The aim is to find the strain along [001] under uniaxial stress at which Hf2GeN4 (I-42d) has a minimum direct gap of 2.20 eV, to within 0.01 eV. Each trial setting is calculated with r2SCAN using the unnamed plane-wave code. Runs are available at -2.4, -1.2, 0, +1.2 and +2.4 % and at no other settings.

We begin at 0 % and obtain 2.11 eV. The result is too low, but a single run says nothing about which way to go. A second run at +1.2 % gives 2.15 eV. From the last two results, a linear estimate places the target at roughly +2.7 %. The run at +2.4 %, the nearest available setting, yields 2.20 eV. That is within the tolerance, and the search stops here, after three runs in total.